**Which biaxial strain in the (001) plane gives MgAlInO4 (Imma) the wanted band gap**

This entry records a search over biaxial strain in the (001) plane for MgAlInO4 (Imma). The target is a band gap of 2.771 eV, within 0.010 eV, and each run is a PBEsol calculation in VASP. The available runs cover -2.25, -1.5, -0.75 and 0 % and nothing in between.

My first calculation is at 0 %. It gives 2.633 eV. My first run used a setting at one end of the available range, and the value came out too low. That left only the settings on one side. I ran -0.75 % next, and it gave 2.700 eV. A linear estimate gives about -1.54 %. The nearest available setting is -1.5 %, and there the value is 2.769 eV. That is close enough, so no further runs were needed.

Each run discussed in this entry appears in the following table, in the order it was made.

| strain (%) | band gap (eV) |
|---|---|
| 0 | 2.633 |
| -0.75 | 2.700 |
| -1.5 | 2.769 |